Runs in the unnamed code with PBEsol are used to find the pressure at which the density of V5CN4 (R-3m) comes to 6.406 g/cm³, to within 0.008 g/cm³. Calculations are limited to 0, 3, 6 and 9 GPa.

At 9 GPa, the first calculation gives 6.458 g/cm³. So far the result is too high. It is known that pressure raises the density. The search therefore moves to 3 GPa, which gives 6.352 g/cm³. A straight line through the two latest points meets the target at roughly 6.1 GPa. Next is 6 GPa, the nearest available, giving 6.406 g/cm³. This lies close enough to the target of 6.406 g/cm³, and the search stops after three runs.

The runs so far, listed in the order in which they were carried out.

| pressure (GPa) | density (g/cm³) |
|---|---|
| 9 | 6.458 |
| 3 | 6.352 |
| 6 | 6.406 |